Finding the shear strain between [110] and [001] that gives Si4SnC5 (I-4m2) the wanted band gap

At which shear strain between [110] and [001] does Si4SnC5 (I-4m2) have a band gap of 1.128 eV? We accept a deviation of 0.004 eV. The calculations use PBE in VASP 6.6.1. Only the settings 0, +1.12, +2.25 and +3.38 % can be used for the runs.

At +3.38 %, the first run gives 1.045 eV. The result of the first run, at an end setting, is too low. This leaves settings on one side only. So +2.25 % is the next choice. It gives 1.095 eV. A straight line through the last two points crosses the target near +1.5 %. The closest setting we can run is +1.12 %. It gives 1.126 eV. This is within the tolerance, so the search ends.

Here are all the runs, listed in the order in which they were done.

| strain (%) | band gap (eV) |
|---|---|
| 3.38 | 1.045 |
| 2.25 | 1.095 |
| 1.12 | 1.126 |